# The search for a specified mean nearest-neighbour distance among crystals of space group Pnnm

Which of 17 crystals of space group Pnnm has a mean nearest-neighbour distance of 1.76 Å, to within 0.04 Å? To answer this, the mean nearest-neighbour distance is calculated for one candidate at a time, with PET-OMat-S in UPET 0.3.1. The candidates, with their known mean atomic mass, are listed in the following table.

| candidate | mean atomic mass (u) |
|---|---|
| CoSb2 | 100.82 |
| Rh2B | 72.21 |
| NiP2 | 40.21 |
| FeTe2 | 103.68 |
| MoTe2 | 117.05 |
| FeS2 | 39.99 |
| CaBr2 | 66.63 |
| Pt2Si | 139.41 |
| CoTe2 | 104.71 |
| CuPtGe2 | 100.97 |
| SiC | 20.05 |
| CoAs2 | 69.59 |
| FeSe2 | 71.26 |
| OsAs2 | 113.36 |
| FeAs2 | 68.56 |
| CN | 13.01 |
| PtAs2 | 114.97 |

Earlier results for crystals of space group Pnnm show that those with a higher mean atomic mass mostly have a larger mean nearest-neighbour distance. This guides the choice of the next candidate.

1. The first candidate is CoAs2, whose mean nearest-neighbour distance comes out as 2.35 Å.
2. The result is above the target. We therefore move to a lower mean atomic mass and take SiC (20.05 u), which gives 1.75 Å.

This crystal meets the requirement, and the search is complete.